Locating the pressure at which La2ScAlO6 (P4/mmm) reached the desired lattice parameter a

Calculations with PBEsol in VASP were made to find at which pressure the lattice parameter a of La2ScAlO6 (P4/mmm) would come to 3.878 Å, with a tolerance of 0.002 Å. No settings other than 0, 2.5, 5 and 7.5 GPa could be used for the runs.

The search began at 0 GPa, where the value came out at 3.928 Å. Because pressure usually shortens the lattice parameters, and the value up to this point was too high, 5 GPa was taken as the next setting. It yielded 3.895 Å.

A straight line through the last two runs reached the target at about 7.6 GPa. The nearest available setting was 7.5 GPa, which gave 3.879 Å. This result met the target of 3.878 Å within the tolerance, which ended the search after three runs.

The entries in the table below follow the sequence in which the calculations were performed.

| pressure (GPa) | a (Å) |
|---|---|
| 0 | 3.928 |
| 5 | 3.895 |
| 7.5 | 3.879 |